Among 9 crystals of space group R3 that contain nitrogen, the aim was a band gap of 2.84 eV to within 0.20 eV. Each candidate was calculated in turn with PBEsol in GPAW. The volume per atom of each candidate was known from earlier calculations:

| candidate | volume per atom (Å³) |
|---|---|
| Zr3Hf3C2N2 | 14.3 |
| Al5InN6 | 11.3 |
| Ge3Sn3N8 | 13.0 |
| AlIn2N3 | 13.6 |
| InBN2 | 12.3 |
| Hf3Si3N8 | 11.6 |
| Al5BN6 | 9.7 |
| Zr3Ge3N8 | 12.5 |
| ScAl5N6 | 11.0 |

For crystals of space group R3 that contain nitrogen, a larger volume per atom had mostly come with a smaller band gap in earlier results, so the search followed that trend.

For the first candidate, Ge3Sn3N8, the band gap came out as 0.70 eV. Since the result was too low, we chose ScAl5N6, with a smaller volume per atom of 11.0 Å³. It gave 3.78 eV. Following a straight line through the last two points to a volume per atom of about 11.6 Å³, we chose Hf3Si3N8 (11.6 Å³). The result was 2.71 eV. It met the target of 2.84 eV, so no further crystals were examined.